# Mean nearest-neighbour distance of ZnCdSe2 (P6_3mc) as a function of biaxial strain in the (0001) plane

Target: a mean nearest-neighbour distance of 2.561 Å ± 0.002 Å for ZnCdSe2 (P6_3mc). Setting varied: biaxial strain in the (0001) plane. Method: PET-OMat-S in UPET 0.3.1. Runs are available only at -3, -1.5, 0, +1.5 and +3 %.

The first run, at 0 %, gives 2.539 Å.

Because stretching a crystal usually moves its atoms apart, a value that is too low calls for a move toward +1.5 %. That run gives 2.550 Å.

A linear estimate from the last two runs puts the target near +3.0 %. The closest setting available is +3 %, and it yields 2.562 Å.

This meets the target of 2.561 Å within the allowed deviation. No further runs are needed.